## Adjustment of biaxial strain in the (0001) plane for a prescribed volume per atom of YIn2BiO6 (P-3m1)

Sought: the biaxial strain in the (0001) plane that gives YIn2BiO6 (P-3m1) a volume per atom of 15.333 Å³, within 0.020 Å³. All runs were made with SevenNet-l3i5 in SevenNet. No settings other than 0, +1.5, +3 and +4.5 % were considered in the calculations.

The first run, at +3 %, gives 15.505 Å³. The next run used +1.5 %, which gave 15.345 Å³. This setting was chosen on the side indicated by physics, since stretching a crystal usually gives it more volume and the preceding value was too high. This value lies within the tolerance, so the search was concluded after two runs.